At which strain along [110] under uniaxial stress does the density of VO2 (rutile) reach 4.59 g/cm³, within 0.01 g/cm³? Calculations with BEEF-vdW in VASP 6.6.1 answer this. Only the values -1, 0, +1 and +2 % can be sampled in the calculations.

We start at +1 %. The result is 4.52 g/cm³.

The last value was too low. It is known that stretching a crystal usually lowers its density. This points to 0 % as the next setting. The run gave 4.56 g/cm³.

A straight line through the last two runs reaches the target at about -0.8 %. The nearest available setting is -1 %, which gives 4.59 g/cm³.

The value is within the tolerance. No further runs are needed. The search took three runs.